The aim was to find, among 9 indium-doped crystals that contain sulfur, one whose substitution energy is 1.2 eV to within 0.1 eV, calculating candidates one after another with PET-OMAD-S in UPET. Earlier calculations provide the change in volume per atom for the candidates, as summarised in the table.

```
candidate  crystal structure                      defect  change in volume (%)
Cu2ZnSnS4                I-4  In-doped, cell of 32 atoms                 2.130
SnSeS                 I4_1md  In-doped, cell of 24 atoms                −0.023
Cu2HgGeS4             Pmn2_1  In-doped, cell of 32 atoms                 1.693
MgZn2CdS4               P3m1  In-doped, cell of 32 atoms                 0.453
TaPbS2              P6_3/mmc  In-doped, cell of 32 atoms                −0.456
ZnCu2GeS4                I-4  In-doped, cell of 32 atoms                 2.045
Zn2SeS                 P-4m2  In-doped, cell of 32 atoms                 2.159
BeAg2SiS4                I-4  In-doped, cell of 40 atoms                 2.130
CdS                rock salt  In-doped, cell of 32 atoms                 0.154
```

Among indium-doped crystals that contain sulfur, a larger change in volume per atom has mostly gone with a higher substitution energy in earlier results, and this guides which candidate to try.

1. We started with In-doped TaPbS2, which gives 0.0 eV.
2. Since the result is too low, we chose In-doped ZnCu2GeS4, whose change in volume per atom is larger at 2.045 %, and obtained 1.0 eV.
3. This is too low, so we turned to a crystal with a larger change in volume per atom: In-doped Zn2SeS, whose change in volume per atom is 2.159 %, gives 1.1 eV.

This lies within the tolerance around the target of 1.2 eV, so this crystal is the one sought, found after three runs.